For CuRh (Cmmm), we want to find the pressure at which the Fermi velocity comes to 3.76 ×10⁵ m/s, within 0.02 ×10⁵ m/s. We answer this with calculations using r2SCAN in VASP. The settings available to us are limited to 0, 3, 6 and 12 GPa, so the search has to stay within these values.

We begin at 0 GPa. This first run gives 3.66 ×10⁵ m/s. A value that is too low at an extreme setting narrows the search a good deal: only the settings on one side are left. Following this, we move on to 6 GPa. The calculation gives 3.73 ×10⁵ m/s. We moved in the right direction, but not far enough. So we go on to 12 GPa and get 3.81 ×10⁵ m/s. The search stops here with no match. A straight line between the results for 6 GPa and 12 GPa reaches 3.76 ×10⁵ m/s at about 8.2 GPa, but those two neighbouring settings are the nearest we can use, and neither result is within the tolerance. The closer one is 6 GPa, at 3.73 ×10⁵ m/s.